Goal: the pressure at which NiPtSi (half-Heusler) has a density of 11.689 g/cm³, within 0.050 g/cm³. Calculations with AM05 in SIESTA. Only 0, 5, 10, 15 and 20 GPa are available as settings.

First run at 0 GPa: 10.980 g/cm³. Because pressure raises the density and the current value is too low, 5 GPa is tried next. It gives 11.236 g/cm³. By a linear estimate the target lies at about 13.8 GPa. Next run at 15 GPa, the nearest setting: 11.719 g/cm³. That meets the target of 11.689 g/cm³ within tolerance after three runs. Search complete.